Among 10 crystals of space group Cmmm that contain cobalt, one with a net spin moment per atom of 2.3 μB, within 0.1 μB, is sought. Calculations use WC in FLEUR, one candidate per run. The geometries used here come from an earlier relaxation with PBE. Candidate densities of states near the Fermi level from earlier calculations are tabulated below.

```
candidate  DOS within 0.2 eV of the Fermi level (states/eV per atom)
CoAg                                                           1.112
Co3Ru                                                          1.588
Fe4Co3Ni                                                       1.029
Fe3Co                                                          0.768
Co3Cu                                                          1.179
Co3Ir                                                          1.375
CoRu                                                           1.613
Co3Rh                                                          1.333
Fe4Co3Pd                                                       0.996
Fe4Co3Pt                                                       0.995
```

Among crystals of space group Cmmm that contain cobalt, density of states near the Fermi level and net spin moment per atom mostly move in opposite directions in earlier results: a higher density of states near the Fermi level goes with a smaller net spin moment per atom. The search uses this.

Starting with CoRu, the calculated net spin moment per atom is 1.2 μB. The result is below the target, so the next candidate has a lower density of states near the Fermi level: Fe4Co3Pd, at 0.996 states/eV per atom. It gives 2.1 μB. A straight line through the last two results places the target at a density of states near the Fermi level of about 0.859 states/eV per atom. Of the remaining candidates, Fe3Co is nearest, at 0.768 states/eV per atom, and gives 2.3 μB. This is the crystal sought, and the search ends.